The question was which of 12 crystals that contain selenium had an effective hole mass of 0.66 mₑ, within 0.03 mₑ. We calculated the effective hole mass one candidate at a time, with optB88-vdW in SIESTA. The geometries came from an earlier relaxation with PBE+D3(BJ).

Here is the band gap for each candidate, as known from earlier calculations.

| candidate | structure | band gap (eV) |
|---|---|---|
| BiSbTeSe2 | R3m | 0.40 |
| W2TeSe3 | P3m1 | 0.74 |
| Sn3Se4S2 | Cm | 0.55 |
| WSeS | P-3m1 | 0.76 |
| GaInSe2 | P6_3mc | 0.37 |
| Cu2WSe2S2 | Cmm2 | 0.92 |
| AlGaSeS | P3m1 | 1.30 |
| SbAsSeSI2 | Pm | 1.19 |
| Hf4Se5S3 | Cm | 0.42 |
| MoSeS | P-6m2 | 0.68 |
| W3MoSe2S6 | Cm | 0.80 |
| In3Se2S | Cm | 0.44 |

Among crystals that contain selenium, earlier results showed a larger band gap mostly going with a larger effective hole mass, and that guided which candidate we picked. The search began with Hf4Se5S3, at 0.41 mₑ. The value was too low. Next came W2TeSe3, a crystal with a larger band gap (0.74 eV), and it gave 0.92 mₑ. We drew a straight line through the last two points, which hit the target at a band gap of about 0.58 eV. The closest remaining candidate was Sn3Se4S2 (0.55 eV), and it came out at 0.65 mₑ. That matched 0.66 mₑ, which made this the crystal we had been after.